Here the search runs over crystals, not settings: 12 crystals of four elements, each calculated in turn with HSE06 in VASP 6.6.1, until one has a band gap of 1.50 eV within 0.20 eV. All structures had first been relaxed with a separate method, r2SCAN.

Here are the candidates with their known mean atomic mass:

| candidate | mean atomic mass (u) |
|---|---|
| CaZr2PbO6 (P4/mmm) | 52.6 |
| YScV2O8 (I-4) | 30.3 |
| Hg5TeSeS3 (R3m) | 130.6 |
| HfTi2SiC4 (P3m1) | 43.8 |
| Al2In3Sb2P3 (Cm) | 73.5 |
| AlInSbN (P-4m2) | 69.4 |
| Mg2ZnCdSe4 (P3m1) | 67.8 |
| MgSnPbSe3 (P3m1) | 97.9 |
| HfTi2SnO8 (Imm2) | 43.4 |
| HfSi2SnO8 (Cmmm) | 40.1 |
| Ga3AsP2O12 (C2) | 29.9 |
| Zr2HfW3N6 (P3) | 83.0 |

We can use a trend from earlier results: in crystals of four elements, a higher mean atomic mass usually comes with a smaller band gap. First comes HfSi2SnO8: 4.75 eV. Since the value is too high, the next candidate has a higher mean atomic mass: Zr2HfW3N6 with 83.0 u, giving 0.00 eV. Fitting a straight line to the last two points suggests a mean atomic mass of about 69.5 u. The candidate closest to that is AlInSbN (69.4 u): 0.00 eV. Since the value is too low, the next candidate has a lower mean atomic mass: HfTi2SiC4 with 43.8 u, giving 1.38 eV. This is the crystal we were looking for.